# Screening crystals of space group R-3m by maximum zone-centre phonon frequency without LO shift

Question: which of 11 crystals of space group R-3m has a maximum zone-centre phonon frequency without LO shift of 629.20 cm⁻¹, within 10.00 cm⁻¹? We calculate the maximum zone-centre phonon frequency without LO shift one candidate at a time, using MACE-MPA-0 in MACE. For all candidates, the mean atomic mass is known in advance:

| candidate | mean atomic mass (u) |
|---|---|
| Mg4Zn3O7 | 29.0 |
| Fe2Co4SiPb | 72.8 |
| Li4GaIn2Bi | 67.0 |
| SiGe5N8 | 35.9 |
| Al4WC5 | 35.2 |
| Zr2Co3Ni | 69.7 |
| Li2NbFe3O8 | 28.7 |
| FeNi4Au2 | 97.8 |
| Ca3Zn2O5 | 33.1 |
| Sc2AsSe | 61.0 |
| Al2NiAg | 55.1 |

For crystals of space group R-3m, earlier results link mean atomic mass and maximum zone-centre phonon frequency without LO shift. As the mean atomic mass rises, the maximum zone-centre phonon frequency without LO shift usually falls. The choice follows that link.

1. For Mg4Zn3O7, the first candidate, we get 571.68 cm⁻¹.
2. Below target. The next choice is Li2NbFe3O8, with a lower mean atomic mass of 28.7 u. Its result is 623.50 cm⁻¹.

This is the crystal the search was after. It took two runs to find it.